Which share of Mg replaced by Zn gives MgSiN2 (Pna2_1) the wanted density

PBE calculations in Quantum ESPRESSO 7.5 are used to find at which share of Mg replaced by Zn the density of MgSiN2 (Pna2_1) equals 4.82 g/cm³, within 0.09 g/cm³. Calculations can be carried out only at the following settings: 0, 25, 50, 75 and 100 %.

Starting at 0 %, the result is 3.07 g/cm³. With the first run at the end of the available range and its result too low, all remaining candidates lie on one side. 50 % is tried next and gives 3.92 g/cm³. The last step went the right way but not far enough, so the next run is at 100 %, further on. It gives 4.78 g/cm³. This is within the tolerance of the target, and the search ends.